This entry documents a search for the strain along [001] under uniaxial stress at which W7Mo (P-4m2) attains a density of 17.370 g/cm³ (tolerance 0.020 g/cm³), using PBE in VASP 6.6.1. The search is restricted to the computed settings, namely -1.6, -0.8, 0, +0.8 and +1.6 %.

The search begins at 0 %, where the result is 17.539 g/cm³. As stretching a crystal usually lowers its density, and the value obtained so far was too high, the search continued with +0.8 %. The result was 17.454 g/cm³.

A straight line through the last two runs reaches the target at about +1.59 %. The nearest available setting is +1.6 %, which gives 17.369 g/cm³. The result is close enough to 17.370 g/cm³, so no further runs are needed. The search took three runs.